We look for a crystal among 9 crystals of two elements with a density of 5.9 g/cm³. A result within 0.2 g/cm³ counts. Each candidate is calculated on its own with PBE+D3(BJ) in the unnamed code. The table below gives the known mean atomic mass of every candidate.

```
candidate          mean atomic mass (u)
CrO2 (P6_3/mmc)                    28.0
CdS (P3m1)                         72.2
SnSe (Pnma)                        98.8
BiTe (rock salt)                  168.3
CS2 (P4/mmm)                       25.4
SnSe2 (CdI2 type)                  92.2
AgI (rock salt)                   117.4
MoSe2 (P1)                         84.6
HgF2 (CdI2 type)                   79.5
```

Earlier results for crystals of two elements show a trend. Those with a higher mean atomic mass mostly have a higher density. I used this to choose the next candidate.

The search begins with SnSe. Its density is 6.2 g/cm³.

The result is above the target. The next candidate should have a lower mean atomic mass. We choose SnSe2, at 92.2 u. It gives 6.0 g/cm³.

It meets the target within the tolerance. The search needed two runs to find this crystal.